We want the biaxial strain in the (001) plane that brings the density of SiGe3 (P-4m2) to 4.52 g/cm³, to within 0.01 g/cm³. Calculations with Tersoff in LAMMPS 22 Jul 2025 are used to find it. Only the settings 0, +1.2, +2.4 and +3.6 % can be used for runs.

The first run, at 0 %, gives 4.66 g/cm³.

The current value is too high. Since stretching a crystal usually lowers its density, the next setting has to lie on the side that corrects this, which is +2.4 %. It gives 4.52 g/cm³.

With that, the target is reached within the tolerance and the workflow stops.